A screen of crystals that contain lithium by density

We looked for a crystal among 12 crystals that contain lithium whose density is 3.57 g/cm³, with a tolerance of 0.10 g/cm³. Each candidate was calculated in turn with PBE+D3 in Quantum ESPRESSO 7.5. The known mean atomic mass values of the candidates are these:

```
candidate                   mean atomic mass (u)
LiBr (rock salt)                           43.42
LiAl3 (Cu3Au type)                         21.97
LiCl (wurtzite)                            21.20
LiF (rock salt)                            12.97
BaLiCl3 (cubic perovskite)                 50.12
LiSbO2 (P3m1)                              40.17
BaLiH3 (cubic perovskite)                  29.46
Li2O (Pn-3m)                                9.96
Li2Se (antifluorite)                       30.95
LiI (rock salt)                            66.92
LiS (P-62m)                                19.50
LiCl (rock salt)                           21.20
```

For crystals that contain lithium, a higher mean atomic mass usually goes along with a higher density, based on earlier results. This helped us choose the next candidate.

For LiS, our first candidate, we get a density of 2.00 g/cm³. This is lower than we want, so we went to BaLiCl3, whose mean atomic mass of 50.12 u is higher. We get 3.60 g/cm³. This crystal fits the target of 3.57 g/cm³, and the search ends after two runs.